Strain along [110] under uniaxial stress required for a target mean nearest-neighbour distance in Ba2ZrTiO6 (P4/mmm)

Target: a mean nearest-neighbour distance of 2.1923 Å for Ba2ZrTiO6 (P4/mmm), to within 0.0006 Å. Variable: strain along [110] under uniaxial stress. Calculations: PBE, Quantum ESPRESSO 7.5. Calculations are available only at -1.2, 0, +1.2 and +2.4 %.

Starting at +2.4 %, the value obtained is 2.2041 Å.

It is known that stretching a crystal usually moves its atoms apart. As the value so far is too high, the search continued with 0 %. The result was 2.1963 Å.

A straight line through the last two results puts the target near −1.2 %. At −1.2 %, the nearest setting available, the value is 2.1927 Å.

This meets the target within the tolerance. No further runs were made.

Complete list of runs, in order of execution:

```
strain (%),mean nearest-neighbour distance (Å)
2.4,2.2041
0,2.1963
-1.2,2.1927
```